Problem: at which pressure does the lattice parameter a of Fe2SiGe (P2_1) reach 4.5239 Å, to within 0.0020 Å? This is answered by calculations with MACE-MPA-0 in MACE 0.3.16. We may carry out runs at 0, 1.5, 3 and 4.5 GPa and at no intermediate or additional settings.

We start at 0 GPa and obtain 4.5387 Å. At present the value is too high. It is known that pressure usually shortens the lattice parameters, so the search moves to 1.5 GPa. This gives 4.5247 Å. That lies within the tolerance, and the search is complete after two runs.